# Which biaxial strain in the (010) plane gives LaCuTeS (P2_1/c) the wanted in-plane stress

At what biaxial strain in the (010) plane does the in-plane stress of LaCuTeS (P2_1/c) come to -0.68 GPa within 0.07 GPa? I determined this with CHGNet 0.3.0 calculations in the chgnet package. The available runs cover -1.5, -0.75, +0.75 and +1.5 % and nothing in between.

My first calculation is at +0.75 %. It gives 0.39 GPa. With the value too high, I used what is known from physics: more stretching needs more tensile stress. That pointed me to -1.5 %, and the run gave -0.70 GPa. That is close enough, so no further runs were needed.